Among 12 crystals that contain silicon, we look for a band gap of 0.78 eV. A deviation of up to 0.10 eV is accepted. Candidates are calculated one by one with optB88-vdW, using SIESTA 5.4.2. Before these calculations, the structures had been relaxed with r2SCAN. Each candidate has a known mean atomic mass, as follows:

| candidate | structure | mean atomic mass (u) |
|---|---|---|
| CoNiPd2Si4 | Pm | 55 |
| Hf3CoNiSi3 | Cmc2_1 | 92 |
| SiGe3Sn6 | Pm | 96 |
| SiGeSn2O8 | I-4 | 39 |
| Al2Si2O7 | Fd-3m | 20 |
| Si5SnC6 | P3m1 | 28 |
| CoNiIrRuSi8 | P2/m | 53 |
| BaSi2 | Pnma | 64 |
| Si2GeSnO8 | P3 | 31 |
| HfIn4Si2GeO14 | Cm | 45 |
| Hf3Ni2Si3 | Cmcm | 92 |
| TiSiSn2O8 | P3m1 | 37 |

Earlier results for crystals that contain silicon give a useful rule. A higher mean atomic mass mostly comes with a smaller band gap. So the mean atomic mass guides the choice.

For Si5SnC6, the first candidate, the band gap is 0.99 eV.

Above the target. Next candidate: TiSiSn2O8, with a higher mean atomic mass of 37 u. Result: 2.89 eV.

The result for TiSiSn2O8 moved away from the target. This goes against the rule of thumb. So mean atomic mass is not all that counts. The search goes on. Since the result is too high, we choose a crystal with a higher mean atomic mass. This is Hf3CoNiSi3, at 92 u. Its result is 0.00 eV.

Too low. We move to a lower mean atomic mass and pick BaSi2, whose mean atomic mass is 64 u. This gives 0.82 eV.

This crystal meets the target of 0.78 eV. The search ends after four runs.